The aim is to find the biaxial strain in the (0001) plane at which the in-plane stress of Nb2W3C2N3 (P-6m2) reaches 15.6 GPa, within 2.0 GPa. This is determined by calculations with r2SCAN in VASP. Runs can be carried out at -2, -1, +1 and +2 % only.

The first run, at +1 %, gives 7.8 GPa. The present value is too low. As more stretching needs more tensile stress, the appropriate next setting is +2 %. The calculation at this setting gives 14.9 GPa. The deviation from 15.6 GPa is within the tolerance. The search is therefore complete after two runs.